Tuning KTaO3 (cubic perovskite) to a target density by way of the pressure

Goal: find the pressure at which the density of KTaO3 (cubic perovskite) reaches 7.12 g/cm³, within 0.03 g/cm³. Calculations with r2SCAN in the unnamed code answer this. We can run at -2, -1, 0, 1.8, 4.2, 9, 18, 30, 45 and 60 GPa, nothing in between.

The first run, at 0 GPa, gives 7.01 g/cm³. Next run: 1.8 GPa, chosen because the value is too low and pressure raises the density. It gives 7.07 g/cm³.

The last two runs give a linear estimate of about 3.3 GPa. Nearest available: 4.2 GPa, with 7.14 g/cm³. The search ends with this run, as the result lies within the tolerance.